Among 12 crystals of space group I4_1/a, I looked for one with a Grüneisen parameter of 1.479, within 0.020. I calculated the Grüneisen parameter with PBEsol in Quantum ESPRESSO, one candidate at a time. For reference, this table shows the formation energy of each candidate from earlier calculations.

| candidate | formation energy (eV/atom) |
|---|---|
| NaReO4 | -1.85 |
| ZrGeO4 | -2.67 |
| BaWO4 | -2.68 |
| ZrSiO4 | -3.20 |
| SrWS4 | -0.96 |
| SrWO4 | -2.70 |
| CaMoO4 | -2.61 |
| NaIO4 | -0.73 |
| WPbO4 | -1.94 |
| MoPbO4 | -1.87 |
| BaMoO4 | -2.61 |
| HfGeO4 | -2.73 |

In my earlier results for crystals of space group I4_1/a, those with a higher formation energy mostly also have a larger Grüneisen parameter. I used this to guide the choice, but only within crystals of space group I4_1/a.

I calculated SrWS4 first. The result was 1.129.

The result was below the target, so the next run was NaIO4, with its higher formation energy of -0.73 eV/atom. It gave 1.488.

This crystal is the one I was looking for, so the search ends here.